# Finding the biaxial strain in the (110) plane that gives TaCu3S4 (P-43m) the wanted strain normal to the plane

The aim was to find the biaxial strain in the (110) plane at which TaCu3S4 (P-43m) has a strain normal to the plane of −1.12 %, to within 0.20 %, using WC calculations in GPAW. The available runs are restricted to -3, -1.5, +1.5 and +3 %, and intermediate settings were not computed.

The first run, at −3 %, gives 2.17 %. The value so far is too high, and since a crystal that is stretched in a plane usually gets thinner across it, the next run moved to +1.5 %, which gave −1.00 %. This is within the tolerance, which ends the search after two runs.